The task: find the biaxial strain in the (010) plane at which BaSrTi2O6 (Amm2) has a density of 5.66 g/cm³, to within 0.01 g/cm³. Each run is a PBEsol calculation in Quantum ESPRESSO. Only the settings -1, -0.5, 0, +0.5 and +1 % are available for runs.

Start with 0 %: the result is 5.63 g/cm³. Because stretching a crystal usually lowers its density, a value that is too low points to -1 %. That run gives 5.72 g/cm³. Draw a straight line through the last two results: it hits the target near -0.33 %. The nearest setting we can use is -0.5 %, and it gives 5.68 g/cm³. No setting hits the target. The neighbours -0.5 % and 0 % give results on either side of 5.66 g/cm³, but neither is within the tolerance. The closer one is -0.5 %, with 5.68 g/cm³. A straight line between the two reaches 5.66 g/cm³ at about -0.30 %.